Strain along [100] under uniaxial stress as a means to set the volume per atom of Na2NiO2 (Immm)

The target is a volume per atom of 12.37 Å³ ± 0.01 Å³ for Na2NiO2 (Immm). The required strain along [100] under uniaxial stress is found from r2SCAN runs in the unnamed code. The accessible settings are restricted to 0, +1, +2 and +3 %.

Starting at 0 % gives 12.13 Å³. The current value is too low, and stretching a crystal usually gives it more volume. The search therefore moves to +2 %, with 12.29 Å³. Linear estimation puts the target at about +3.0 %. The nearest setting available is +3 %, giving 12.37 Å³. This satisfies the tolerance, and the search is complete after three runs.

All runs described above are listed below in the order performed.

| strain (%) | volume per atom (Å³) |
|---|---|
| 0 | 12.13 |
| 2 | 12.29 |
| 3 | 12.37 |